Which of 12 crystals that contain tantalum has a density of 9.2 g/cm³, within 0.1 g/cm³? To find out, we calculate the density of one candidate after another with PBE+D3(BJ) in VASP. Known values of the mean atomic mass for the candidates are collected in this table.

| candidate | structure | mean atomic mass (u) |
|---|---|---|
| TaPtTe2Se2 | Pm | 131.5 |
| Ta3NbSe4S4 | P3m1 | 90.0 |
| TaMoS4 | C2/m | 67.5 |
| ZrTaSe4 | C2/c | 98.0 |
| Hf2TiTa2Se10 | P3m1 | 103.8 |
| ScTaSb2Cl2 | P2/m | 90.1 |
| Ta2WMoSe8 | Pmm2 | 106.1 |
| TaNbW2Se4S4 | Pm | 90.5 |
| TaTeSe | P3m1 | 129.2 |
| Ta2PBrN2 | Pc | 83.5 |
| TaSbAs2I2 | P-6m2 | 117.7 |
| TaNb3Br4N4 | P3m1 | 69.6 |

In earlier results for crystals that contain tantalum, crystals with a higher mean atomic mass were mostly found to have a higher density. This is taken into account when selecting the next candidate.

The first candidate is Hf2TiTa2Se10, and its density comes out as 7.8 g/cm³. This is too low, so a crystal with a higher mean atomic mass is next: TaTeSe, whose mean atomic mass is 129.2 u. It gives 9.2 g/cm³. Since this is within the tolerance of the target, no further crystals need to be examined.